We want to find the pressure at which InAgCl2F2 (P4mm) has a mean nearest-neighbour distance of 2.4146 Å, within 0.0007 Å. The runs are done with PBE+D3(BJ) in the unnamed plane-wave code. Keep in mind that calculations are available only at 0, 1, 2 and 3 GPa, so the answer has to be one of these settings.

A first run at 0 GPa gives 2.4297 Å.

So far the result is too high. Recall that pressure usually brings the atoms closer together. Following that, we try 1 GPa next and obtain 2.4244 Å.

The linear estimate through the last two runs is about 2.8 GPa. At 3 GPa, the nearest setting available, the result is 2.4149 Å.

The target is met within the tolerance, and the search is complete.

All runs discussed so far are collected below in the order in which they were made.

```json
[
  {"pressure (GPa)": 0, "mean nearest-neighbour distance (Å)": 2.4297},
  {"pressure (GPa)": 1, "mean nearest-neighbour distance (Å)": 2.4244},
  {"pressure (GPa)": 3, "mean nearest-neighbour distance (Å)": 2.4149}
]
```